# Screening crystals that contain zirconium by band gap

The search covers 16 crystals that contain zirconium, looking for a band gap of 0.352 eV give or take 0.030 eV. Each candidate is calculated in turn, with PBE+D3(BJ) in GPAW. From earlier calculations, the candidates have the following values of mean nearest-neighbour distance.

| candidate | mean nearest-neighbour distance (Å) |
|---|---|
| ZrSe2 (CdI2 type) | 2.68 |
| ZrSeS (P-6m2) | 2.64 |
| ZrHfSe2S2 (Cm) | 2.58 |
| ZrHfTe2Se2 (C2/m) | 2.74 |
| ZrTiS6 (Pm) | 2.30 |
| ZrHf4Se10 (C2/m) | 2.67 |
| SrZrTe6 (Amm2) | 3.06 |
| ZrHfTiS6 (P3m1) | 2.51 |
| ZrHf3Te4Se4 (Cm) | 2.74 |
| ZrTeSe (P3m1) | 2.75 |
| ZrPtS4 (P3m1) | 2.47 |
| ZrBr4 (P2/c) | 2.55 |
| ZrTi2SnS8 (Pm) | 2.45 |
| ZrHf2S6 (P-3m1) | 2.55 |
| ZrSeS (P2_1/m) | 2.59 |
| ZrSnSe4 (P3m1) | 2.70 |

For crystals that contain zirconium, earlier results link a larger mean nearest-neighbour distance with a smaller band gap in most cases. That trend steers the choice of candidate.

Starting with ZrHfTiS6, the result is 0.229 eV.

Below the target, so the search moves to a smaller mean nearest-neighbour distance. ZrPtS4, with 2.47 Å, gives 0.371 eV.

That result meets the target of 0.352 eV, and the search stops after two runs.